Goal: the share of In replaced by Ga at which the transverse speed of sound of In4SbAs2P (Pmm2) reaches 2.177 km/s, within 0.030 km/s. Calculations use MACE-MPA-0 in MACE. The choice is limited to 25, 50, 75 and 100 %. Runs at other settings are not possible.

First setting 25 %. The value comes out as 2.094 km/s. Run one was at an extreme setting. The value was below the target. Only one direction is left to search. 50 % was tried next. Result: 2.236 km/s. 25 % and 50 % are adjacent settings. Their results bracket the target of 2.177 km/s. Neither lies within the tolerance. The nearer one is 50 %, giving 2.236 km/s. The target would be reached at about 40 % on a straight line between them.